**Screening crystals that contain gallium by their band gap**

Which of these 12 crystals that contain gallium has a band gap of 0.87 eV, within 0.10 eV? The band gap is calculated for one candidate at a time with revPBE in GPAW 26.7.0. Relaxation of the structures was done separately, with PBE. The mean atomic mass of each candidate is known in advance and listed here.

| candidate | structure | mean atomic mass (u) |
|---|---|---|
| Ga6Sb2AsP3 | C2 | 69.14 |
| ScGaIn2O6 | R3 | 44.03 |
| GaIn2Bi3 | P3m1 | 154.38 |
| GaInP2 | P3m1 | 61.62 |
| AlGa3O6 | R-3 | 33.21 |
| Ga3InAsP3 | P3m1 | 61.48 |
| Ga6SbAs2P3 | C2 | 65.24 |
| Ga2In3P5 | Imm2 | 63.88 |
| AlGaAsN | Pmm2 | 46.41 |
| AlGa3O6 | R32 | 33.21 |
| ZnGaS2Cl | P2/m | 46.93 |
| Ga2Te5 | I4/m | 111.06 |

In earlier results for crystals that contain gallium, the band gap was mostly smaller where the mean atomic mass was higher. This helps decide which candidate to try. The search opens with Ga3InAsP3, whose band gap is 0.68 eV. The last result sits below the target. Next comes ZnGaS2Cl, with its lower mean atomic mass of 46.93 u, and it gives 0.93 eV. That matches 0.87 eV within the tolerance, so this is our crystal.